For Ge4Te2SeS (C2/m), I want the pressure that puts the mean nearest-neighbour distance at 2.7229 Å, within 0.0020 Å. The runs use LDA in VASP. Runs were possible only at 0, 1, 2 and 3 GPa, so the answer is limited to these settings.

I start at 2 GPa, which gives 2.7348 Å. So far the result is too high, and pressure usually brings the atoms closer together. I therefore tried 3 GPa next and got 2.7222 Å. It meets the target of 2.7229 Å within the tolerance, so I made no further runs.